Objective: a product of resistivity and mean free path of 20.0 ×10⁻¹⁶ Ω m² ± 0.5 ×10⁻¹⁶ Ω m² among 10 crystals of space group I4mm. Method: r2SCAN in the unnamed code, one candidate per run. For each candidate, the volume per atom from earlier calculations is as follows.

| candidate | volume per atom (Å³) |
|---|---|
| SrMg2InGe | 25.490 |
| Ti2NbC2N | 10.345 |
| ZrHfAlN3 | 10.885 |
| LaRhGe3 | 19.851 |
| LaIrSi3 | 18.141 |
| HfNbVN3 | 10.574 |
| TiTaMo | 16.723 |
| TaWMo | 16.393 |
| BaAuSi2Ge | 21.506 |
| Ti2NbCN2 | 10.159 |

For crystals of space group I4mm, earlier results link a larger volume per atom to a mostly larger product of resistivity and mean free path. The next candidate is chosen on that basis. First candidate: Ti2NbCN2. Calculated product of resistivity and mean free path: 8.3 ×10⁻¹⁶ Ω m². Below target. The next candidate, LaRhGe3, has a larger volume per atom of 19.851 Å³ and returns 19.8 ×10⁻¹⁶ Ω m². This crystal meets the target, and no further candidates need to be checked.